**The thickness of a film with (100) faces needed for a given mean nearest-neighbour distance of HfSiO4 (Pmn2_1)**

At which thickness of a film with (100) faces does the mean nearest-neighbour distance of HfSiO4 (Pmn2_1) reach 1.7346 Å, within 0.0030 Å? Calculations with PBEsol in the unnamed plane-wave code answer the question. Calculations are available only at 4.5, 6, 7.5 and 8.9 Å.

The calculation at 7.5 Å, the first in the series, gives 1.7865 Å.

The value is too high, and a single run does not tell which direction to take, so a second run follows at 4.5 Å, giving 1.7352 Å.

That is close enough to the target of 1.7346 Å, and the search stops here.